One of 11 crystals that contain magnesium is wanted with a band gap of 2.36 eV, within 0.10 eV. Candidates are calculated one at a time with r2SCAN0, using VASP 6.6.1. The crystal structures used here had previously been brought to equilibrium with PBEsol.

For every candidate, the mean atomic mass is known in advance and given in the following table.

| candidate | mean atomic mass (u) |
|---|---|
| MgCdO2 (P-4m2) | 42.2 |
| Mg2AsI (P3m1) | 62.6 |
| SrMg2As2 (P-3m1) | 57.2 |
| SrMg2Sb2 (P-3m1) | 76.0 |
| CaMg3H8 (Immm) | 10.1 |
| MgSnO2 (P2_1/m) | 43.8 |
| MgPb2Se2S (Immm) | 104.8 |
| Mg3Sb2 (P-3m1) | 63.3 |
| RbYMg4As4 (P2/m) | 57.1 |
| KMgP (P4/nmm) | 31.5 |
| Mg2SiSnO6 (R3) | 29.1 |

The choice is guided by a trend seen in earlier results for crystals that contain magnesium: those with a higher mean atomic mass mostly have a smaller band gap. The first candidate is MgPb2Se2S, and its band gap comes out at 2.02 eV. Being too low, the result points towards a lower mean atomic mass, so Mg3Sb2 is tried next. Its mean atomic mass is 63.3 u, and it yields 1.53 eV. Contrary to the rule of thumb, Mg3Sb2 lands further from the target, a reminder that the mean atomic mass does not tell the whole story. The search continues from here. Since the value is below the target, the search moves to a crystal with a lower mean atomic mass, namely MgSnO2 (43.8 u), which gives 3.49 eV. A linear estimate places the target at a mean atomic mass of around 55.0 u, so the next candidate is RbYMg4As4, whose mean atomic mass is 57.1 u. It gives 2.33 eV. With that, the target of 2.36 eV is met within the tolerance, and the search has found its crystal after four runs.